## The share of S replaced by Se that gives LiSbS2 (C2/c) a chosen formation energy

We seek the share of S replaced by Se for which the formation energy of LiSbS2 (C2/c) equals −0.6700 eV/atom within 0.0030 eV/atom. The calculations are done with PBEsol using VASP. The set of possible settings was limited to 0, 25, 50, 75 and 100 %.

The starting point is 50 %. It gives −0.6876 eV/atom. This is too low. One run does not show which direction to go, so a second run is made at 0 %. It gives −0.7278 eV/atom. A straight line through the last two runs reaches the target at about 72 %. The nearest available setting is 75 %. It gives −0.6719 eV/atom. This value meets the target of −0.6700 eV/atom within the tolerance. The search is complete.